### Search among crystals of three elements for a crystal with a given band gap

Calculations with PBE in ABINIT 10.8.3 were run on one candidate at a time to find which of 10 crystals of three elements had a band gap of 2.6 eV, within 0.2 eV. The geometries had been relaxed with a different method, PBEsol, prior to these calculations.

For each candidate, the mean atomic mass was known beforehand:

| candidate | structure | mean atomic mass (u) |
|---|---|---|
| RuMo2N3 | P-6m2 | 55.8 |
| Lu2Ti2O7 | Fd-3m | 50.7 |
| ZnCO3 | R-3c | 25.1 |
| Mg2SeS | Cm | 39.9 |
| CaTiO3 | I4/mcm | 27.2 |
| TaWC2 | Imm2 | 97.2 |
| AlGa2Sb3 | I-4m2 | 88.6 |
| Hf2Ru3N5 | I4/mmm | 73.0 |
| AlBP2 | R3m | 24.9 |
| Si2N2O | Cmc2_1 | 20.0 |

In earlier results for crystals of three elements, a smaller band gap was mostly found where the mean atomic mass was higher. This trend guided the search. Starting with AlGa2Sb3, the result was 0.4 eV. Since the last result fell short of the target, Lu2Ti2O7 was tried next, as its mean atomic mass of 50.7 u was lower. It gave 2.5 eV. With a result within the tolerance around the target of 2.6 eV, this crystal was taken as the match after two runs.